Finding the pressure that gives MgGa2SiO6 (P-6m2) a chosen minimum direct gap

For MgGa2SiO6 (P-6m2), which pressure gives a minimum direct gap of 0.829 eV? Within 0.010 eV is close enough. Calculations with PBE in Quantum ESPRESSO will tell. Bear in mind that the runs are limited to 0, 1.5, 3 and 4.5 GPa.

At 0 GPa, the starting point, the value is 0.658 eV. Starting at an extreme setting gave a value that was too low. Only one direction is now open. The next run uses 1.5 GPa and returns 0.746 eV. A straight line through the last two runs reaches the target at about 2.9 GPa. The nearest setting available is 3 GPa. It gives 0.824 eV. The target is met, so the search finishes.